Which of the films with (010) faces comes closest to the target ionisation energy

Which of 10 films with (010) faces has an ionisation energy of 5.07 eV, within 0.08 eV? To answer this, we calculated the ionisation energy of the candidates one at a time, with PBEsol in Quantum ESPRESSO. For each of the candidates, the mean nearest-neighbour distance is available from previous calculations, as shown below.

<table>
<tr><th>candidate</th><th>crystal structure</th><th>film</th><th>mean nearest-neighbour distance (Å)</th></tr>
<tr><td>Al3InN4(010)</td><td>Cm</td><td>8.0 Å</td><td>1.88</td></tr>
<tr><td>Al2BAs3(010)</td><td>–</td><td>11 Å, As at the surface</td><td>2.22</td></tr>
<tr><td>GeSnO4(010)</td><td>Cmmm</td><td>6.6 Å</td><td>1.92</td></tr>
<tr><td>Y2Si2O7(010)</td><td>P2_1/c</td><td>16.2 Å</td><td>1.74</td></tr>
<tr><td>AlGa2N3(010)</td><td>Imm2</td><td>9.5 Å</td><td>1.88</td></tr>
<tr><td>ZnSiN2(010)</td><td>Pna2_1</td><td>6.2 Å</td><td>1.76</td></tr>
<tr><td>Bi2O3(010)</td><td>P2_1/c</td><td>12.1 Å</td><td>2.14</td></tr>
<tr><td>Sc3InN4(010)</td><td>C2/m</td><td>6.4 Å</td><td>2.08</td></tr>
<tr><td>AlIn5As6(010)</td><td>Cm</td><td>6.4 Å</td><td>2.57</td></tr>
<tr><td>MgGeN2(010)</td><td>Pna2_1</td><td>13.3 Å</td><td>1.89</td></tr>
</table>

For films with (010) faces, previous results indicate that the ionisation energy tends to be lower where the mean nearest-neighbour distance is larger, and the choice of the next candidate followed this trend.

For Al3InN4(010), the first candidate, the ionisation energy turned out to be 5.49 eV. This is too high, so we turned next to a crystal with a larger mean nearest-neighbour distance, namely GeSnO4(010), whose mean nearest-neighbour distance is 1.92 Å. It gave 7.72 eV. The calculation for GeSnO4(010) did not follow the rule of thumb and led away from the target, so the mean nearest-neighbour distance cannot be the whole story. We pressed on with the remaining candidates. With the value above the target, we moved to AlIn5As6(010), whose mean nearest-neighbour distance of 2.57 Å is larger, and found 5.02 eV. This is the crystal that was sought, so the search ended here after three runs.